For Co3NiGe2 (Pm), which share of Ge replaced by Si brings the volume per atom to 10.667 Å³? We accept a result within 0.050 Å³. Calculations are done with MACE-MPA-0, using MACE. The available settings are 0, 25, 50, 75 and 100 %. No other values can be run.

We start at 25 %. The result is 11.396 Å³. The value is too high. We do not yet know the direction, so we try 75 %. This gives 10.907 Å³. A straight line through the last two runs reaches the target at about 100 %. The nearest available setting is 100 %. It gives 10.664 Å³. The result lies within the tolerance, so the search is over.